W4Se5S3 (P3m1): determination of the biaxial strain in the (0001) plane that yields a target volume per atom

The target is a volume per atom of 17.461 Å³ for W4Se5S3 (P3m1), with an accepted deviation of 0.060 Å³. The required biaxial strain in the (0001) plane is found from a series of GFN1-xTB calculations in tblite. Runs are possible at the following settings only: -2, -1, 0, +1 and +2 %.

At 0 %, a value of 18.111 Å³ is obtained in the first run. Because stretching a crystal usually gives it more volume and the current value is too high, -1 % is chosen for the next run. It yields 17.801 Å³. The last two runs are joined by a straight line, which meets the target at roughly -2.1 %. A run at -2 %, the nearest available setting, yields 17.490 Å³. The target is thereby met within the tolerance, so no further runs are made.